This search asks which share of Cl replaced by Br gives LiCl (rock salt) a lattice parameter a of 5.4851 Å, within 0.0200 Å. The calculations are done with r2SCAN in GPAW. Runs can be done at 0, 25, 50, 75 and 100 %, but not at any setting in between or beyond.

Our starting point is 75 %, which gives 5.4095 Å. Since the result is too low and the direction is not yet known, we make a second run at 100 %. The result is 5.4946 Å. This lies within the tolerance, and we stop here after two runs.